Target band gap within crystals of space group I-42m that contain nitrogen

Using PBE in VASP, candidates from 11 crystals of space group I-42m that contain nitrogen are calculated one after another until one has a band gap of 2.013 eV, within 0.100 eV.

Known mean nearest-neighbour distance of the candidates, from earlier calculations, is listed below.

<table>
<tr><th>candidate</th><th>mean nearest-neighbour distance (Å)</th></tr>
<tr><td>Al2GaBN4</td><td>1.733</td></tr>
<tr><td>AlGaIn2N4</td><td>1.996</td></tr>
<tr><td>AlFe6AsN2</td><td>2.003</td></tr>
<tr><td>Al2GaInN4</td><td>1.959</td></tr>
<tr><td>AlIn2AsN4</td><td>2.017</td></tr>
<tr><td>Al4As3N</td><td>2.155</td></tr>
<tr><td>Ga4As3N</td><td>2.201</td></tr>
<tr><td>CsRbHf2Cu2N4</td><td>2.296</td></tr>
<tr><td>YAlIn2N4</td><td>2.033</td></tr>
<tr><td>GaAl3N4</td><td>1.912</td></tr>
<tr><td>ScAlIn2N4</td><td>2.013</td></tr>
</table>

Earlier results for crystals of space group I-42m that contain nitrogen show that those with a larger mean nearest-neighbour distance mostly have a smaller band gap. This guides the choice here.

AlFe6AsN2 is run first and yields 0.000 eV.

The result falls short, so the search moves to a smaller mean nearest-neighbour distance: GaAl3N4 (1.912 Å) yields 3.315 eV.

A linear estimate gives a mean nearest-neighbour distance of about 1.948 Å. The closest remaining candidate is Al2GaInN4, at 1.959 Å, with 1.780 eV.

Outcome: no match. The results and the search rule set a window for mean nearest-neighbour distance from 1.912 Å to 1.959 Å. No untried candidate lies in the window. The closest result was 1.780 eV, for Al2GaInN4.